### Density of SiGeN2O (Cm) as a function of strain along [001] under uniaxial stress

The question addressed here is which strain along [001] under uniaxial stress gives SiGeN2O (Cm) a density of 3.719 g/cm³, with a tolerance of 0.006 g/cm³. The answer is obtained from PET-OMAD-S calculations in UPET 0.3.1. Runs can be carried out at -2.4, -1.2, 0, +1.2 and +2.4 % only.

Starting at 0 %, the value obtained is 3.752 g/cm³. The present value is too high. As stretching a crystal usually lowers its density, the appropriate next setting is +1.2 %. The calculation at this setting gives 3.721 g/cm³. As this lies within the tolerance, the search terminates here.